The volume per atom of BaB6 (Pm-3m) should come to 10.69 Å³, within 0.03 Å³. I searched for the biaxial strain in the (110) plane that does this, using PBEsol in VASP 6.6.1. The calculations can only be done at -3.6, -2.4, -1.2 and 0 %, so those are the values to pick from.

At 0 %, the result was 10.91 Å³.
The value so far is too high. We know that stretching a crystal usually gives it more volume. So I tried -2.4 % next. It gives 10.49 Å³.
A linear estimate from the last two runs puts the target near -1.3 %. I used -1.2 %, the closest setting available. The result was 10.70 Å³.
This lies within the tolerance of the target. The search took three runs.

Here are all the runs, in the order I made them.

| strain (%) | volume per atom (Å³) |
|---|---|
| 0 | 10.91 |
| -2.4 | 10.49 |
| -1.2 | 10.70 |